The task is to bring the mean nearest-neighbour distance of Ba2SrSi6N2O12 (P3) to 1.759 Å, within 0.001 Å, by changing the pressure. Each run is an r2SCAN calculation in VASP 6.6.1. The choice is limited to 0, 3, 6 and 12 GPa. A run at a setting in between is not possible.

We start at 0 GPa. The result is 1.766 Å. The last run gives a value that is too high. The next setting follows from the fact that pressure usually brings the atoms closer together. It is 6 GPa, and it gives 1.752 Å. By a straight line through the last two runs, the target lies near 3.0 GPa. The nearest setting is 3 GPa. It yields 1.759 Å. The value matches 1.759 Å within the tolerance, and no further run is needed.

The table below lists all runs in the order they were made.

```
pressure (GPa)  mean nearest-neighbour distance (Å)
0                                             1.766
6                                             1.752
3                                             1.759
```